Sought: the biaxial strain in the (010) plane that gives AlGa2InP4 (Pm) a mean nearest-neighbour distance of 2.4174 Å, within 0.0009 Å. All runs were made with PBE in Quantum ESPRESSO. No settings other than 0, +0.5, +1 and +1.5 % were considered in the calculations.

The first run, at 0 %, gives 2.4054 Å.

The next run used +1 %, which gave 2.4172 Å. This setting was chosen on the side indicated by physics, since stretching a crystal usually moves its atoms apart and the preceding value was too low. This value lies within the tolerance, so the search was concluded after two runs.